We determine the biaxial strain in the (001) plane for which the strain normal to the plane of PdPt2Te3 (Cmc2_1) equals -0.987 % within 0.200 %, and we do so by running PBE calculations in Quantum ESPRESSO. For this question, the available settings are -2, -1, +1 and +2 %, and we cannot compute any values in between.

We begin with a run at -2 %, which gives 2.406 %. So far the result is too high. We know that a crystal that is stretched in a plane usually gets thinner across it. This points to -1 %, which yields 1.101 %. A linear estimate from the last two points puts the target at about +0.6 %. The closest setting available is +1 %, and it yields -0.905 %. The result falls within the tolerance, so no further run is needed.